Search among crystals of space group P6_3/mmc that contain nitrogen for a given density of states near the Fermi level

I searched 9 crystals of space group P6_3/mmc that contain nitrogen for a density of states near the Fermi level of 0.310 states/eV per atom within 0.010 states/eV per atom. The density of states near the Fermi level of each candidate was computed individually with LDA in GPAW 26.7.0. The volume per atom of each candidate is known from earlier calculations and is listed in the following table.

```
candidate,volume per atom (Å³)
CrN,7.6
NbMoN2,9.9
WN,9.7
TiMoN2,9.4
YTaN2,11.5
MoN,9.6
LuTaN2,11.1
WMoN2,9.7
ScTaN2,10.3
```

Earlier results for crystals of space group P6_3/mmc that contain nitrogen show that those with a larger volume per atom mostly have a lower density of states near the Fermi level, and I used this to guide the choice.

I began with MoN, which gave 0.376 states/eV per atom.

To bring the value down, I chose NbMoN2, whose volume per atom is larger at 9.9 Å³. Its result was 0.309 states/eV per atom.

Its value matches the target of 0.310 states/eV per atom within the tolerance, so this is the crystal I was looking for.